**Data on Ta2Nb2WC5 (R-3m): density versus biaxial strain in the (0001) plane**

Calculations with r2SCAN in VASP were used to determine at which biaxial strain in the (0001) plane the density of Ta2Nb2WC5 (R-3m) comes to 11.540 g/cm³, within 0.030 g/cm³. Runs are available at -2, -1, 0, +1 and +2 % and at no other settings, which means the setting in question can only be one of these.

At 0 %, the first value obtained is 11.839 g/cm³. It is known that stretching a crystal usually lowers its density. With the current value too high, this pointed the search toward +1 %, and the run there gave 11.695 g/cm³.

A straight line through the last two runs reaches the target at about +2.1 %, so the nearest available setting, +2 %, is taken next and gives 11.551 g/cm³. This satisfies the tolerance, and the search is complete.